Finding the share of In replaced by Ga at which InAs (rock salt) attains a target volume per atom

I searched for the share of In replaced by Ga at which the calculated volume per atom of InAs (rock salt) equals 22.08 Å³ within 0.20 Å³. All runs used r2SCAN in VASP. I could run the calculations only at the following settings: 0, 25, 50, 75 and 100 %.

I began at 0 %, which gave 22.95 Å³.

At the extreme setting used first, the result came out too high. This left settings on one side only, and the following run, at 25 %, gave 22.06 Å³.

The result meets the target of 22.08 Å³ within the tolerance, which ended the search after two runs.

Between the runs, the value of 22.08 Å³ would be met exactly at roughly 24.4 %.